We want to find, among 10 crystals of space group I-4m2, one with an effective hole mass of 0.516 mₑ (within 0.040 mₑ). Each candidate is calculated in turn using PBEsol in VASP.

From earlier calculations, the minimum direct gap of each candidate is already known:

<table>
<tr><th>candidate</th><th>minimum direct gap (eV)</th></tr>
<tr><td>MgPb4Te3Se2</td><td>0.637</td></tr>
<tr><td>Sc5In2N7</td><td>1.743</td></tr>
<tr><td>Ga3B2N5</td><td>2.926</td></tr>
<tr><td>Al2GaAsP2</td><td>1.608</td></tr>
<tr><td>Cd7Se2S5</td><td>0.780</td></tr>
<tr><td>AlB2PN2</td><td>1.100</td></tr>
<tr><td>Ga2InAsP2</td><td>0.701</td></tr>
<tr><td>MgZn2S3</td><td>2.388</td></tr>
<tr><td>Al3Ga2In2P7</td><td>1.468</td></tr>
<tr><td>HfGeO4</td><td>3.391</td></tr>
</table>

To choose the next candidate, it helps that for crystals of space group I-4m2 a larger minimum direct gap has mostly gone with a larger effective hole mass in earlier results.

1. First up is MgZn2S3, and its effective hole mass is 0.453 mₑ.
2. That is too low, so the next candidate should have a larger minimum direct gap: Ga3B2N5, with 2.926 eV. It gives 0.515 mₑ.

So this is the one, and the search ends after two runs.